Finding the thickness of a hydrogen-capped film with (001) faces that gives Si (diamond) the wanted electron affinity

The aim here is to find the thickness of a hydrogen-capped film with (001) faces at which Si (diamond) has an electron affinity of 4.03 eV, within 0.02 eV. The calculations use LDA in VASP. The available runs cover 5.4, 6.8, 8.2 and 9.5 Å, and nothing in between or beyond.

A first calculation at 6.8 Å comes out at 3.83 eV. This is too low. A single run can't tell us which way to move, so the next run is at 9.5 Å, giving 4.02 eV. This is close enough to the target of 4.03 eV, and the search ends after two runs.